Finding the biaxial strain in the (100) plane that gives GaAl3As4 (Amm2) a wanted volume per atom

Using GFN1-xTB in tblite 0.8.0, we calculate the volume per atom of GaAl3As4 (Amm2) at several values of the biaxial strain in the (100) plane until it reaches 21.9 Å³, within 0.1 Å³. Here the available settings are -2.4, -1.2, 0, +1.2 and +2.4 %, and results exist for no others.

At 0 %, the first run gives a value of 22.2 Å³.

As the value we have is too high, we use the fact that stretching a crystal usually gives it more volume to decide where to go next. This points to −1.2 %, for which the calculation gives 21.9 Å³. The result agrees with 21.9 Å³ to within the tolerance, and no further runs are needed.